Screening films that contain platinum for a target density of states near the Fermi level

To find a crystal among 11 films that contain platinum with a density of states near the Fermi level of 0.703 states/eV per atom (within 0.050 states/eV per atom), candidates were calculated one after another at the r2SCAN level using the unnamed code. The mean nearest-neighbour distance of each candidate is known from earlier calculations and is listed in the following table.

```
candidate        crystal structure                     film  mean nearest-neighbour distance (Å)
Ni3PtSi4(001)                    –  11 Å, Pt at the surface                                 2.28
GdZrPt6(111)                     –   9 Å, Zr at the surface                                 2.80
Al2Cu2Pt(001)                 C2/m                   17.8 Å                                 2.50
Pt3Ru2(10-11)                 R-3m                    7.0 Å                                 2.60
InPt3(311)              Cu3Au type                    6.0 Å                                 2.70
Fe3Pt(311)              Cu3Au type                    4.4 Å                                 2.49
Ti2Co3Pt15(111)                  –  11 Å, Ti at the surface                                 2.68
TiPt3(111)              Cu3Au type                    9.0 Å                                 2.63
Pd2Pt(001)                  I4/mmm                   11.9 Å                                 2.75
PdPt2(110)                  I4/mmm                    7.8 Å                                 2.73
LaPt2Si2(110)               P4/nmm                    6.4 Å                                 2.56
```

Since earlier results for films that contain platinum show that a larger mean nearest-neighbour distance mostly goes with a higher density of states near the Fermi level, the candidates are chosen with this in mind.

A first calculation for InPt3(311) gives 0.764 states/eV per atom. With the result above the target, we turned to Ti2Co3Pt15(111), whose mean nearest-neighbour distance of 2.68 Å is smaller, and found 0.973 states/eV per atom. Contrary to the rule of thumb, the result for Ti2Co3Pt15(111) moved away from the target, which shows that the mean nearest-neighbour distance alone does not determine the outcome. Being too high, this led us to a candidate with a smaller mean nearest-neighbour distance, namely Pt3Ru2(10-11) (2.60 Å), for which the calculation gives 1.195 states/eV per atom. This result for Pt3Ru2(10-11) goes against the rule of thumb, moving away from the target, and so the mean nearest-neighbour distance cannot be all that matters. As the result is too high, Fe3Pt(311) was taken next because of its smaller mean nearest-neighbour distance, 2.49 Å, and it gives 0.731 states/eV per atom. The search therefore ends with this crystal, which is the one that was sought.